In this exercise we ask at which biaxial strain in the (001) plane the mean nearest-neighbour distance of ZnHgTeSe (Pmm2) reaches 2.5803 Å, within 0.0020 Å. We answer the question with PET-MAD-S 1.6+D3(BJ) calculations in UPET. The set of possible settings is fixed: runs can be made at 0, +1.5, +3 and +4.5 %, but not at any other value.

A first run at 0 % gives a value of 2.5683 Å. Since the value is too low and stretching a crystal usually moves its atoms apart, there is no need to test settings on the other side. The next run, at +3 %, produces 2.5922 Å. A linear estimate from the last two runs puts the target at roughly +1.5 %. The nearest setting available is +1.5 %, which gives 2.5796 Å. This meets the target of 2.5803 Å within the tolerance, and the search is complete.